## Search over strain along [111] under uniaxial stress for a target transverse strain in GaP (zinc blende)

The strain along [111] under uniaxial stress is sought at which GaP (zinc blende) has a transverse strain of -0.328 % (tolerance 0.040 %). Runs are done with PBEsol in VASP. The available settings are limited to -2, -1, +1 and +2 %, and no runs are possible in between.

Starting at +1 %, the result is -0.181 %.

The result so far is too high, and a crystal that is stretched in one direction usually shrinks across it. On that basis the search continues with +2 %, which returns -0.350 %. This agrees with the target within tolerance, which ends the search.